## Solution: choosing among crystals of four elements by band gap

Using PBE in Quantum ESPRESSO 7.5, we calculate the band gap of 14 crystals of four elements one by one until we find a band gap of 0.47 eV within 0.10 eV. Each crystal structure was first relaxed with PBEsol, and the calculations started from these geometries. For each candidate we already have the mean atomic mass, which is shown here.

```
candidate   structure  mean atomic mass (u)
AlGaIn2O6          Cm                 42.23
CaSiSnO5         C2/c                 33.36
TaVBi2O10        Amm2                 57.85
Mg3CdSeS3        Pmm2                 45.06
GaIn4Sb2P3        R3m                 86.54
PdIr2RuGe4         Pm                110.31
NaAgAu2O2        Cmme                 92.80
NaLiCo2O4        Pmm2                 26.47
YGa2InO6           R3                 43.92
Li6SbAsO8          P2                 22.89
Sc2TaNbO8          P2                 40.98
Y2Al2In3N7        R3m                 48.16
MgSc4ZnSe8      F-43m                 64.38
BaNi2Bi2O8        R-3                 61.59
```

Earlier results for crystals of four elements show that those with a higher mean atomic mass mostly have a smaller band gap. We use this to decide which candidate to try next.

1. For Li6SbAsO8, the first crystal we calculate, the band gap is 3.37 eV.
2. That is too high, so the next candidate has a higher mean atomic mass: GaIn4Sb2P3, with 86.54 u. It gives 0.00 eV.
3. As the value falls short of the target, the next candidate is chosen with a lower mean atomic mass. This is MgSc4ZnSe8 (64.38 u), which yields 0.50 eV.

That makes it the crystal we set out to find.